The biaxial strain in the (11-20) plane at which the density of Zr5Sb4 (P6_3/mcm) comes to 8.067 g/cm³, within 0.010 g/cm³, is sought. Calculations were performed with r2SCAN in VASP. No settings other than -3, -2, -1 and 0 % were considered in the calculations.

The first run, at 0 %, gives 7.811 g/cm³. The next run used -1 %, which gave 7.899 g/cm³. This setting was chosen on the side indicated by physics, since stretching a crystal usually lowers its density and the preceding value was too low.

By a linear estimate from the last two runs, the target lies at about -2.9 %. The run is made at the nearest available setting, -3 %, and gives 8.065 g/cm³. This value lies within the tolerance, so the search was concluded after three runs.

The runs are summarized in the following table in the order in which they were made.

| strain (%) | density (g/cm³) |
|---|---|
| 0 | 7.811 |
| -1 | 7.899 |
| -3 | 8.065 |